Looking among crystals that contain chlorine for one with a given band gap

The question is which of 14 crystals that contain chlorine has a band gap of 3.1 eV, within 0.2 eV. The band gap is calculated for one candidate at a time with GLLB-SC in GPAW. These calculations start from structures that had already been relaxed with PBE+D3(BJ).

The table below gives the mean atomic mass of each candidate, which is already available.

```
candidate	structure	mean atomic mass (u)
Zn2BrCl3	P3m1	52.8
SnCl4	P2/c	52.1
Bi2SeSCl2	Pmc2_1	100.0
Ga4N3Cl3	Cm	42.7
Mg2ZnCl6	C2/m	36.3
MgCdCl4	P2/m	46.4
ZrHfBr4Cl4	P2	73.1
CdCl2	R-3m	61.1
BiSeCl	Pnma	107.8
ZnCd2Cl6	C2/m	55.9
MgCl2	fluorite	31.7
ZrBr2Cl2	P2	64.4
Cd3HgBr3Cl5	Cm	79.6
ZrCl4	P2/c	46.6
```

Among crystals that contain chlorine, earlier results indicate that a higher mean atomic mass usually goes with a smaller band gap. That trend is used to guide the search.

SnCl4 was calculated first and gives a band gap of 4.4 eV. As the result lies above the target, the search continues with ZrHfBr4Cl4, where the mean atomic mass is higher at 73.1 u, and obtains 4.9 eV. For ZrHfBr4Cl4 the value went the wrong way despite the rule of thumb, which shows that the mean atomic mass alone does not decide the outcome. Even so, the search goes on. As the result lies above the target, the search continues with Bi2SeSCl2, where the mean atomic mass is higher at 100.0 u, and obtains 3.0 eV. This is the one we were after, which ends the search after three runs.